Our target is a maximum zone-centre phonon frequency without LO shift of 534.7 cm⁻¹ for CrC (rock salt), within 7.0 cm⁻¹. We vary the biaxial strain in the (001) plane and calculate each setting with PBEsol in VASP. We restrict the search to -3, -2, -1 and 0 %, since these are the only settings at which a run is possible.

At 0 %, our first run yields 491.9 cm⁻¹. Our first choice is the setting at one end of the range, and the result is too low. Only one side is left to search. We continue with −1 %, which gives 518.9 cm⁻¹.

We fit a straight line to the last two runs and read off about −1.6 %. The run at −2 %, nearest to that, gives 552.3 cm⁻¹. The target, 534.7 cm⁻¹, lies between the results for −2 % and −1 %, but neither is within the tolerance. The closest is −1 %, with 518.9 cm⁻¹. A straight line between the two results reaches the target at about −1.5 %.